# Setting strain along a shortest lattice vector under uniaxial stress to reach a chosen electron affinity in InS (single layer)

The electron affinity of InS (single layer) is to be brought to 4.372 eV, within 0.010 eV, by adjusting the strain along a shortest lattice vector under uniaxial stress. All runs use HSE06@PBE in GPAW. Prior to these calculations, all structures were relaxed using PBEsol. Only the settings 0, +1.5, +3 and +4.5 % are accessible to the calculations.

The search begins at +3 %, which gives 4.292 eV. Since the value is too low and the direction is not yet known, 0 % is tried next. The result is 4.155 eV. The straight line through the previous two results meets the target at about +4.8 %. Taking the nearest available setting, +4.5 %, the value obtained is 4.372 eV. This lies within the tolerance, and the search ends here.